### Finding the biaxial strain in the (001) plane that gives Cu2Hg3Pt3 (P4mm) the density I want

The aim is to locate the biaxial strain in the (001) plane for which the density of Cu2Hg3Pt3 (P4mm) comes to 16.78 g/cm³ within 0.01 g/cm³, using PBEsol in VASP 6.6.1. We can run the calculation at -1, -0.5, 0, +0.5 and +1 % and at no other setting.

A first calculation at +1 % comes out at 16.74 g/cm³. The value so far is too low, and since stretching a crystal usually lowers its density, the next setting to try is 0 %, which gives 16.82 g/cm³.

Following a linear estimate based on the last two runs, the target lies near +0.50 %. The nearest available choice, +0.5 %, gives 16.78 g/cm³. That meets the target within the tolerance, so we can stop here.